A search of crystals of three elements for a prescribed formation energy

The question considered here is which of 12 crystals of three elements has a formation energy of -2.55 eV/atom, within 0.10 eV/atom. The formation energy is calculated for one candidate at a time with MACE-MPA-0 in MACE 0.3.16. Previous calculations have established the mean nearest-neighbour distance of all candidates. The values are collected in the table that follows.

| candidate | structure | mean nearest-neighbour distance (Å) |
|---|---|---|
| Al2CoPd6 | Cm | 2.59 |
| Sn2TeS | Pm | 2.76 |
| ScTaO4 | Cmc2_1 | 1.97 |
| NbSiO4 | P2 | 1.71 |
| GdPd3B | Pm-3m | 2.34 |
| CuAuSn2 | Pnnm | 2.72 |
| In3AsP2 | Imm2 | 2.60 |
| TbSnAs | P-6m2 | 2.95 |
| HfTi3O8 | P2 | 1.90 |
| NiPd5Ge3 | Amm2 | 2.48 |
| Ta2Cd2O7 | Fd-3m | 2.07 |
| AlBiO3 | P4mm | 1.95 |

The selection is guided by a trend found earlier for crystals of three elements: those with a larger mean nearest-neighbour distance tend to have a higher formation energy. For GdPd3B, the first candidate, the calculation yields -0.60 eV/atom. As the result exceeds the target, the next candidate should have a smaller mean nearest-neighbour distance. NbSiO4, with 1.71 Å, gives -2.60 eV/atom. Since this result is within the tolerance, the crystal in question is the one looked for.